Among 14 crystals of space group P-3m1, we seek one whose minimum direct gap is 3.223 eV, to within 0.100 eV. Runs in Quantum ESPRESSO with rev-vdW-DF2 give the minimum direct gap candidate by candidate.

From earlier calculations, the candidates have the following mean nearest-neighbour distances:

\begin{tabular}{lr}
\hline
candidate & mean nearest-neighbour distance (Å) \\
\hline
HfSeS & 2.59 \\
MoTeSe & 2.61 \\
BS & 1.83 \\
GeBi2Sb2Se7 & 2.86 \\
Pb3Te2Se & 3.18 \\
Cd2Bi2Se5 & 2.86 \\
Mg3H4O5 & 1.36 \\
Ba2Bi2Se5 & 3.08 \\
BSe & 1.89 \\
ZrPtS4 & 2.48 \\
ZrHf4Se10 & 2.68 \\
BSbN2 & 1.85 \\
CdGe2I6 & 3.02 \\
WMoS4 & 2.41 \\
\hline
\end{tabular}

For crystals of space group P-3m1, earlier results link a larger mean nearest-neighbour distance to a smaller minimum direct gap in most cases. The search uses this to pick candidates.

1. The candidate MoTeSe goes first and gives 1.237 eV.
2. That is too low, so the next candidate has a smaller mean nearest-neighbour distance: BS, at 1.83 Å. It gives 3.202 eV.

The value falls within the tolerance, which makes this the crystal the search looks for.